Goal: find the strain along [1-100] under uniaxial stress at which the uniaxial stress of TaVN2 (P-6) is 0.511 GPa, give or take 0.030 GPa. The calculations are done with SevenNet-0 in SevenNet. Runs can only be done at the following settings: -1.5, -0.75, +0.75 and +1.5 %.

The first result, at +0.75 %, is 0.444 GPa. Given that more stretching needs more tensile stress, and with the last value too low, the search moves on to +1.5 %. That run gives 0.515 GPa. The target of 0.511 GPa is met within the tolerance, and the search ends here.